Suppose we need a crystal with an ionisation energy of 5.760 eV, within 0.030 eV, from a set of 10 films that contain mercury. Calculations with PBE in Quantum ESPRESSO are done for one candidate after another.

For each candidate the band gap is already known from earlier calculations. These values are collected below.

| candidate | crystal structure | film | band gap (eV) |
|---|---|---|---|
| Zn4HgTeSe4(100) | Imm2 | 6.3 Å | 1.22 |
| Cd4HgS5(100) | I-4m2 | 6.3 Å | 1.41 |
| ZnHg2SeS2(11-20) | P3m1 | 4.2 Å | 1.54 |
| Cu2HgI4(101) | I-42m | 5.6 Å | 1.21 |
| MgHgS2(11-20) | R3m | 6.2 Å | 1.71 |
| Cd4HgTe5(100) | Imm2 | 9.4 Å | 1.16 |
| Zn2BeHg2Te5(11-20) | R3m | 8.8 Å | 1.13 |
| CdHgSeS(11-20) | – | 8 Å, Se at the surface | 1.00 |
| Hg2SeS(11-20) | P3m1 | 4.3 Å | 1.40 |
| HgAs2O6(11-20) | P-31m | 9.9 Å | 1.66 |

Since earlier results for films that contain mercury show that a larger band gap mostly goes with a higher ionisation energy, this trend serves as a guide in the search.

We begin with HgAs2O6(11-20), which gives 7.071 eV.

The result is too high. Following the rule of thumb, we pick Zn2BeHg2Te5(11-20), which has a smaller band gap of 1.13 eV, and obtain 5.154 eV.

Following a straight line through the previous two results leads to a band gap of about 1.30 eV, so the next candidate is Zn4HgTeSe4(100), at 1.22 eV. It gives 5.366 eV.

Joining the two most recent results by a straight line, the target should lie at a band gap of roughly 1.39 eV. We therefore try Hg2SeS(11-20) (1.40 eV) and obtain 5.602 eV.

A straight line through the last two results puts the target at a band gap of about 1.52 eV. Of the remaining candidates, ZnHg2SeS2(11-20) comes nearest with 1.54 eV, and it gives 5.741 eV.

That settles the search: this crystal is the one that was looked for.